For AlGa6Sb7 (Imm2), the pressure giving a band gap of 0.64 eV within 0.02 eV is located by calculations with LDA in CP2K 2026.2. Calculations are available only at the following settings: 0, 1.5, 3 and 6 GPa.

A first calculation at 0 GPa gives 0.31 eV. The first run used the extreme setting at one end of the available range, and its value was already too low. Only settings on one side of it could therefore raise the value, and the next run used 1.5 GPa, which gave 0.49 eV. A linear estimate based on the last two runs points to about 2.8 GPa, and the nearest available setting, 3 GPa, yields 0.54 eV. The linear estimate from the last two runs is about 6.0 GPa. The run is made at 6 GPa, the nearest available setting, and gives 0.64 eV. This is within the tolerance, and the search was stopped after four runs.